A search among crystals of space group Cm for a wanted mean nearest-neighbour distance

Among 14 crystals of space group Cm, which one has a mean nearest-neighbour distance of 1.9280 Å, within 0.0200 Å? To answer this, we calculate the mean nearest-neighbour distance with GFN1-xTB in tblite, one candidate after another. We already know the mean atomic mass of all candidates. It is listed below.

| candidate | mean atomic mass (u) |
|---|---|
| AlGa3InAs3P2 | 63.8 |
| B6AsP5 | 24.6 |
| Si2GeC5 | 23.6 |
| SiGe9 | 68.2 |
| Al2Ga2AsP3 | 45.2 |
| Al2Ga4SbP5 | 50.8 |
| Al2Ga3As5 | 63.8 |
| In5As4N | 88.8 |
| Si7SnC8 | 25.7 |
| Ga3SbN4 | 48.4 |
| Si2Sn | 58.3 |
| GaInAsP | 72.6 |
| Ga6SbAs5 | 76.2 |
| Al3GaInAs5 | 64.0 |

For crystals of space group Cm, earlier results indicate that the mean atomic mass and the mean nearest-neighbour distance tend to rise together. This informs which candidate to try. We begin with GaInAsP. The result is 2.4601 Å. The value is too high. A lower mean atomic mass is called for, so Si7SnC8 comes next (25.7 u). The result is 1.9298 Å. The result matches the target of 1.9280 Å. This crystal is the one sought.